# Finding a crystal among crystals that contain indium that has the wanted Debye temperature

To find a Debye temperature of 251 K within 20 K among 9 crystals that contain indium, we calculated the candidates one at a time with PET-OMAD-S+D3(BJ) in UPET. Earlier calculations give the mean nearest-neighbour distance of each candidate, listed below.

```
candidate    structure  mean nearest-neighbour distance (Å)
NaInCd2Se4       I-42m                                2.602
In4As3P           Amm2                                2.567
Y2Al2In3N7         R3m                                2.244
GaInSb2          F-43m                                2.672
Sc3Al3In2N8         Cm                                2.071
ZnIn2Se4          Aem2                                2.497
In6SbAs2P3        P31m                                2.563
Y3Sc2InN6        P-3m1                                2.310
AlIn2Sb3        C222_1                                2.689
```

Earlier results for crystals that contain indium show that those with a larger mean nearest-neighbour distance mostly have a lower Debye temperature. This helps decide which candidate to try next. A first calculation for GaInSb2 gives a Debye temperature of 212 K. That is too low, so next comes a crystal with a smaller mean nearest-neighbour distance: NaInCd2Se4, at 2.602 Å. It gives 145 K. With NaInCd2Se4, the result moved away from the target instead of toward it. The mean nearest-neighbour distance isn't all that counts, so we go on with the search. Since that is too low, we pick In6SbAs2P3, whose mean nearest-neighbour distance is smaller at 2.563 Å. Its result is 236 K. That fits, so the search stops with this crystal.